Searching crystals of space group F-43m for a given maximum atomic spin moment

I wanted one of 9 crystals of space group F-43m with a maximum atomic spin moment of 3.05 μB, within 0.08 μB. The candidates were calculated one by one with LAK in VASP 6.6.1. The atomic positions and cells were relaxed with PBE first, and the calculations here were run on those structures.

The table below lists the density of states near the Fermi level of each candidate, as known from earlier calculations.

| candidate | DOS within 0.2 eV of the Fermi level (states/eV per atom) |
|---|---|
| TaRuGePbO6 | 0.29 |
| CaTaFePbO6 | 0.60 |
| ZrNbFe4 | 0.78 |
| BaSrCrBiO6 | 0.64 |
| HfNbFe4 | 0.68 |
| CoNi2Pd | 0.81 |
| FeCoNi2 | 1.00 |
| BaSrMgReO6 | 0.36 |
| BaSrCrBiSe6 | 0.72 |

What helps here is that, in earlier results for crystals of space group F-43m, a higher density of states near the Fermi level has mostly come with a larger maximum atomic spin moment. So the density of states near the Fermi level can guide which one to check.

Starting with ZrNbFe4, the calculated maximum atomic spin moment is 2.58 μB.

That's too low, so next is a crystal with a higher density of states near the Fermi level: CoNi2Pd, at 0.81 states/eV per atom. It gives 2.20 μB.

CoNi2Pd went in the opposite direction to what the density of states near the Fermi level suggested, so the density of states near the Fermi level is only a rough guide. Since the result is below the target, I picked a crystal with a higher density of states near the Fermi level, FeCoNi2 with 1.00 states/eV per atom, and got 3.09 μB.

It's within the tolerance, so this is the one. Total: three runs.